Here we search for the biaxial strain in the (0001) plane that gives Si4SnC5 (P3m1) a band gap of 0.74 eV, with a tolerance of 0.01 eV, by running PBEsol calculations in VASP. Runs are available at -0.75, 0, +0.75 and +1.5 % and at no other settings.

Our starting point is +1.5 %, which gives 0.90 eV. The value from the first run, made at the end of the range, is too high. The remaining settings all lie on one side, so +0.75 % comes next. It yields 0.82 eV. The straight line through our last two points crosses the target near 0.00 %. Running at 0 %, the closest setting, gives 0.74 eV. This is within the tolerance of the target, so the search ends here after three runs.